### Choosing a crystal with a set minimum direct gap from a group of films with (100) faces that contain oxygen

This search looked for a crystal among 12 films with (100) faces that contain oxygen with a minimum direct gap of 3.09 eV, within 0.10 eV. The minimum direct gap was computed one candidate at a time, with PBE in GPAW. Earlier calculations had given the mean nearest-neighbour distance for each candidate, as shown in the following table.

| candidate | crystal structure | film | mean nearest-neighbour distance (Å) |
|---|---|---|---|
| KClO3(100) | Pnma | 6.9 Å | 1.7869 |
| ZrTiO4(100) | I-4m2 | 3.9 Å | 1.9101 |
| ZrHfO4(100) | Pmmn | 5.4 Å | 2.0691 |
| Na6PbO5(100) | I4mm | 11.7 Å | 2.2229 |
| Nb2O5(100) | C2/m | 12.9 Å | 1.8497 |
| CdSO4(100) | Pmn2_1 | 9.9 Å | 1.6228 |
| CaPbO2(100) | Pmma | 4.9 Å | 2.2406 |
| TeO3(100) | Pnma | 10.6 Å | 1.8985 |
| HfGeO4(100) | Cmmm | 9.8 Å | 1.9272 |
| NaAuO2(100) | C2/m | 6.0 Å | 2.1431 |
| CaSc2CO2(100) | I4/mmm | 3.9 Å | 2.1004 |
| SrTiO3(100) | I4/mcm | 8.3 Å | 2.0145 |

Among films with (100) faces that contain oxygen, a larger mean nearest-neighbour distance had mostly come with a smaller minimum direct gap in earlier results, so this trend was followed when picking candidates.

First, NaAuO2(100) was calculated, giving a minimum direct gap of 1.47 eV. To bring the value up, a candidate with a smaller mean nearest-neighbour distance was needed. The choice was HfGeO4(100), at 1.9272 Å, and its result was 0.55 eV. With HfGeO4(100), the value moved away from the target instead of toward it. This showed that the mean nearest-neighbour distance alone did not decide the result, and the search was continued. Because the result was too low, the search turned to a smaller mean nearest-neighbour distance. CdSO4(100), with a mean nearest-neighbour distance of 1.6228 Å, gave 3.03 eV. This crystal was therefore the one sought, found after three runs.